The target is a density of 12.460 g/cm³ for PtSn (NiAs type), to within 0.006 g/cm³. The setting varied is strain along [11-20] under uniaxial stress, and each run uses MACE-MPA-0 in MACE. Runs exist for -3, -2, -1 and 0 % only.

The first run, at 0 %, gives 12.448 g/cm³. At this point the value is too low. From physics, stretching a crystal usually lowers its density, so −2 % comes next, with a result of 12.511 g/cm³. Between −2 % and 0 % the target must be crossed. At −1 %, in that interval, the result is 12.479 g/cm³. No setting meets the target. Neighbouring settings −1 % and 0 % give results on either side of 12.460 g/cm³, both outside the tolerance. Of the two, 0 % comes closest with 12.448 g/cm³, and a linear interpolation places the target at about −0.4 %.